The task: find the strain along [110] under uniaxial stress at which Hg2ICl (I4mm) has a mean nearest-neighbour distance of 2.562 Å, give or take 0.001 Å. Each trial is an r2SCAN+D3(BJ) calculation run in VASP 6.6.1. Keep in mind that results can be obtained for 0, +1, +2 and +3 % only, so those are the settings we can check.

As a starting point we take +1 %, which gives 2.565 Å.

Since the result is too high and one point says nothing about the trend, we also try 0 %. This gives 2.568 Å.

A straight line through the last two runs reaches the target at about +2.0 %. The nearest available setting is +2 %, and it gives 2.562 Å.

This is within the tolerance, so the search ends here.

For reference, here are all the runs from this exercise, in the order they were carried out.

```
strain (%)  mean nearest-neighbour distance (Å)
1                                         2.565
0                                         2.568
2                                         2.562
```